**Finding the biaxial strain in the (0001) plane that gives WMoSe2S2 (P3m1) a chosen mean nearest-neighbour distance**

We seek the biaxial strain in the (0001) plane at which WMoSe2S2 (P3m1) has a mean nearest-neighbour distance of 2.4840 Å, to within 0.0020 Å. The answer comes from GFN1-xTB calculations run in tblite 0.8.0. Calculations are available only at -2.4, -1.2, 0, +1.2 and +2.4 %.

The initial run is made at 0 % and gives 2.4747 Å. So far the value is too low. The relevant fact is that stretching a crystal usually moves its atoms apart. Accordingly, +1.2 % is tried next. Its result is 2.4839 Å. The target of 2.4840 Å is thus met within the tolerance. The search ends after two runs.